The question is this. Which of 14 crystals that contain silicon has a minimum direct gap of 3.2 eV, within 0.2 eV? The minimum direct gap is calculated for one candidate at a time, with PBE in VASP 6.6.1. The crystal structures had been relaxed beforehand with PBEsol. Below, the candidates appear with their known mean atomic mass.

```
candidate          mean atomic mass (u)
Si5PbC6 (P3m1)                       35
Hf2SiSnO8 (I-4m2)                    53
SiO2 (Pna2_1)                        20
Si3Ge7 (Imm2)                        59
Si3Ge5 (Cm)                          56
SiGeO4 (I4_1md)                      27
HfSiO4 (P2)                          45
TiSiO4 (Cmmm)                        23
SiGe2SnO8 (Pm)                       35
TiSiO4 (P2_1)                        23
SiGe (wurtzite)                      50
Si3CO8 (C2)                          19
Al2SiGeO7 (Cm)                       24
ZrSiO4 (P-3m1)                       31
```

Earlier results for crystals that contain silicon show a pattern. Those with a higher mean atomic mass mostly have a smaller minimum direct gap. This guides the choice of candidates.

The starting candidate is SiGe2SnO8. The value obtained is 1.8 eV.

This is too low. The next candidate should have a lower mean atomic mass. We take Al2SiGeO7, with a mean atomic mass of 24 u. It gives 3.7 eV.

A linear estimate from the last two results points to a mean atomic mass near 27 u. The closest candidate left is SiGeO4, with 27 u. Its value is 3.1 eV.

The result matches the target of 3.2 eV. This crystal is the one sought.